We want to find the pressure at which Ga2InAsP2 (P3m1) has a mean nearest-neighbour distance of 2.38 Å, allowing a tolerance of 0.01 Å. The calculations use MS2 in GPAW 26.7.0. Only the settings 0, 2, 4 and 6 GPa were available for the runs.

A first calculation at 0 GPa gives a value of 2.44 Å.

Because pressure usually brings the atoms closer together, a result that is too high tells us which side of the range to try next. We therefore choose 4 GPa and obtain 2.40 Å.

A straight line through the last two runs reaches the target at about 6.0 GPa. The nearest available setting is 6 GPa, which gives 2.38 Å.

The search is therefore complete after three runs.